Problem: at which biaxial strain in the (110) plane does the minimum direct gap of ScVO4 (I4_1/amd) reach 3.624 eV, within 0.010 eV? Calculations with TASK in GPAW 26.7.0 answer this. Before these calculations, the structures were relaxed with HSE06. Runs can be carried out at -3, -1.5, 0, +1.5 and +3 % and at no other setting.

First run: +1.5 %, result 3.464 eV. Since the value is below the target and one run gives no direction, the next run is at +3 %. The result is 3.401 eV.

From the last two runs, a straight line puts the target near -2.3 %. Taking the closest setting, -3 %, gives 3.627 eV. The result lies within the tolerance, and the search stops here, after three runs.

The following table gives all runs in chronological order.

<table>
<tr><th>strain (%)</th><th>minimum direct gap (eV)</th></tr>
<tr><td>1.5</td><td>3.464</td></tr>
<tr><td>3</td><td>3.401</td></tr>
<tr><td>-3</td><td>3.627</td></tr>
</table>